A search of crystals that contain tellurium for a specified longitudinal speed of sound

Which of 10 crystals that contain tellurium has a longitudinal speed of sound of 6.270 km/s, within 0.040 km/s? We calculated the longitudinal speed of sound with PET-OMAD-S in UPET 0.3.1, one candidate at a time.

For all candidates, the mean atomic mass is known in advance, as listed below.

| candidate | structure | mean atomic mass (u) |
|---|---|---|
| TiCu2HgTe4 | I-42m | 110.74 |
| GaInAg2Te4 | Fmm2 | 113.84 |
| HgTe | P3_121 | 164.09 |
| Cd6Te2SeS3 | P3m1 | 92.07 |
| Zn2Cd2TeSe3 | Cm | 90.01 |
| Pb4TeSe2S | P3m1 | 143.30 |
| Al2CdTe4 | I-4 | 96.68 |
| MoTe3O12 | R-3 | 41.92 |
| Cd2Cu4Sn2Te7S | Cm | 102.61 |
| TaCu3Te4 | P-43m | 110.25 |

The choice of candidates was guided by earlier results for crystals that contain tellurium, in which a higher mean atomic mass mostly goes with a lower longitudinal speed of sound. For Al2CdTe4, the first candidate, the calculation yields 3.224 km/s. To raise the result, we selected a crystal with a lower mean atomic mass: MoTe3O12, at 41.92 u. Its calculation yields 6.263 km/s. This crystal thus satisfies the target of 6.270 km/s within the tolerance and is the one sought.